The question considered here is the biaxial strain in the (001) plane at which Al2NiRh (P4/mmm) attains a mean nearest-neighbour distance of 2.5036 Å, with a tolerance of 0.0004 Å. Calculations with PBEsol, carried out in VASP, are used to answer it. Calculations are available only at -3.6, -2.4, -1.2 and 0 %.

Initially, a run is made at 0 %. It returns 2.5133 Å.

Because stretching a crystal usually moves its atoms apart, a value that is too high points to −2.4 % as the next setting. This run gives 2.5034 Å. The value is thus close enough to the target of 2.5036 Å, and the search concludes.